# Tuning the band gap of GaN (wurtzite) by biaxial strain in the (0001) plane

Calculations with PBEsol in VASP 6.6.1 are used to find the biaxial strain in the (0001) plane that brings the band gap of GaN (wurtzite) to 1.52 eV, within 0.02 eV. Calculations can be done at 0, +1, +2 and +3 % and at no other setting.

The first run, at +2 %, gives 1.66 eV.

With the value too high and the direction unknown after one run, the next run is at +3 %. It yields 1.53 eV. This is within the tolerance, and the search ends.